This search finds the biaxial strain in the (0001) plane for which MoTeSe (R3m) reaches a volume per atom of 22.35 Å³, with a tolerance of 0.04 Å³. Runs use PBE+D3(BJ) in GPAW. The answer must come from runs at -1, 0, +1 and +2 %, since these are the only settings that can be computed.

Run 1 is at 0 %: 21.76 Å³.

The current value is too low, and stretching a crystal usually gives it more volume. The search therefore moves to +2 %. The result there is 22.33 Å³.

The result lies within the tolerance, and no further runs are needed.